The search covers 11 crystals of four elements and seeks a shear modulus of 79.92 GPa, within 2.00 GPa. The shear modulus of each candidate is calculated separately with PET-OMat-S+D3(BJ) in UPET.

The following table reports the volume per atom of each candidate from earlier calculations.

```
candidate           volume per atom (Å³)
GaIn5Se5S (Cm)                    28.069
Cd4Te2SeS (Pm)                    30.676
ScSb3Te2Se4 (Cm)                  27.202
Ge2Sn2SeS7 (P3m1)                 21.641
ZnCdHgTe3 (P3m1)                  32.627
ZrTiCo2Bi2 (P-4m2)                18.555
Zn2GeSnN4 (Pc)                    12.515
Cu2HgGeTe4 (I-42m)                28.215
Al2In5As6P (Imm2)                 26.349
CsInP2S6 (Imm2)                   26.573
AlGaInAs3 (Pm)                    24.637
```

Within crystals of four elements, earlier results link a larger volume per atom to a smaller value of shear modulus in most cases. The candidates are chosen accordingly.

The calculation for ScSb3Te2Se4, taken first, yields 20.55 GPa. To raise the value, the next candidate is Zn2GeSnN4, with a smaller volume per atom of 12.515 Å³. Its result is 79.59 GPa. This crystal matches the target 79.92 GPa, so the search stops here after two runs.